Using VASP at the PBEsol level, we search for the share of Sb replaced by Bi at which LaSb (rock salt) attains a Young's modulus of 75.6 GPa, to within 0.4 GPa. No settings other than 0, 25, 50, 75 and 100 % were included in the calculations.

A first run is performed at 75 % and gives 73.7 GPa. With the result too low and only one point available, the trend cannot be inferred, so we also calculate at 25 %, obtaining 77.2 GPa. A linear estimate from the two latest runs gives approximately 48 %. Running at the nearest available setting, 50 %, yields 75.4 GPa. The target is reproduced within the tolerance, and the search terminates at this point.